At what biaxial strain in the (001) plane does the volume per atom of Al2In4As3N3 (Pmm2) reach 18.89 Å³, within 0.02 Å³? We answer this with PBEsol calculations in VASP 6.6.1. The calculations can be done at -3, -2, -1 and 0 %. No other settings are available.

The first try is at -3 %, and it gives 18.77 Å³. The last value was too low. Since stretching a crystal usually gives it more volume, the right move is toward -1 %. The result there is 19.02 Å³. A straight line through the last two points meets the target at roughly -2.0 %. So we try -2 % next. The result is 18.90 Å³. This is close enough to the target of 18.89 Å³, and we stop after three runs.